For Ta2AlC (R-3m), the thickness of a film with (11-20) faces is sought at which the mean nearest-neighbour distance equals 2.293 Å within a tolerance of 0.002 Å. The calculations are done with PET-OMat-S in UPET. Only the settings 4.6, 6.2, 7.7 and 9.2 Å are available for the runs.

Starting at 6.2 Å, the calculation gives 2.280 Å.

This value is too low. Since a single run does not show in which direction to move, a second run is made at 7.7 Å. It gives 2.292 Å.

This lies within the tolerance of the target value, and no further runs are needed.